The aim is to find the uniaxial strain along z at which the pressure of Cu (fcc) reaches 1.5 GPa, within 0.4 GPa. This is determined from PBEsol calculations in the unnamed code. Only the following settings can be computed: -3, -2.5, -2, -1.5, -1, -0.5, +0.5, +1, +1.5, +2, +2.5 and +3 %.

The initial run is at -2.5 %. It gives 4.5 GPa.

So far the result is too high. It is known that stretching a crystal lowers the pressure in it. This points to -2 % as the next setting, and it gives 3.6 GPa.

Fitting a straight line to the last two results puts the target near -0.83 %. The run is made at -1 %, the nearest available setting, giving 1.7 GPa.

This is within the tolerance, and the search ends here.